For Al2Ga2InP5 (I-4m2), a volume per atom of 21.760 Å³ is wanted, with a tolerance of 0.070 Å³. The biaxial strain in the (001) plane is changed from run to run, and the volume per atom is calculated each time with PET-OMat-S in UPET. The choice of settings is limited, since a run can be set up only at -4.5, -3, -1.5 and 0 %.

At 0 %, the first run gives 21.904 Å³.

The result obtained so far is too high. This can be corrected by using the fact that stretching a crystal usually gives it more volume. On that basis -3 % is chosen, giving 21.170 Å³.

The target is enclosed by the results at -3 % and 0 %. For this reason -1.5 %, between them, is tried next. It gives 21.546 Å³.

Settings -1.5 % and 0 % are neighbours, and their results enclose the target, 21.760 Å³. Neither of them is close enough, so the search ends without a match. The best result, 21.904 Å³, is given by 0 %. By linear interpolation, the target would be reached at about -0.6 %.